**Screening sodium-doped crystals that contain oxygen for a specified change in volume per atom**

The task is to find, among 8 sodium-doped crystals that contain oxygen, a crystal with a change in volume per atom of 1.474 % within 0.090 %. We use PBEsol in the unnamed code and treat the candidates one by one.

The table below lists the distance to the site's neighbours for every candidate, taken from earlier calculations.

```
candidate	crystal structure	defect	mean distance to neighbours (Å)
Sr2HfRuO6	I4/m	Na-doped, cell of 30 atoms	2.84
SrSiO3	cubic perovskite	Na-doped, cell of 40 atoms	2.57
SrO2	Cmcm	Na-doped, cell of 48 atoms	2.54
Sr3V2O8	R-3m	Na-doped, cell of 26 atoms	2.72
LiOsO3	R-3c	Na-doped, cell of 40 atoms	2.12
BiFeO3	R3c	Na-doped, cell of 40 atoms	2.22
InGaZnO4	R3m	Na-doped, cell of 49 atoms	2.37
MgGeO3	R-3	Na-doped, cell of 40 atoms	2.23
```

The choice of the next candidate follows a trend seen in earlier results for sodium-doped crystals that contain oxygen: a larger distance to the site's neighbours mostly comes with a smaller change in volume per atom. A first calculation, for Na-doped SrSiO3, returns -0.987 %. We are below the target and move to Na-doped LiOsO3, whose distance to the site's neighbours of 2.12 Å is smaller. This gives 1.479 %. This crystal matches the target 1.474 % and ends the search after two runs.